Here the biaxial strain in the (001) plane is varied until the strain normal to the plane of PrAlSn (I4_1md) comes to −1.087 %, allowing 0.200 % either way. Each run is a PBE calculation in VASP. Only the following settings can be run: -3, -1.5, +1.5 and +3 %.

Starting at +3 %, the calculation gives −1.914 %. Here it helps to recall that a crystal that is stretched in a plane usually gets thinner across it. The value is currently too low, so the next run uses −1.5 % and gives 1.095 %. The linear estimate from the last two runs is about +1.8 %. The nearest setting I can use is +1.5 %, and it gives −1.000 %. This result is close enough to −1.087 %, and the search ends after three runs.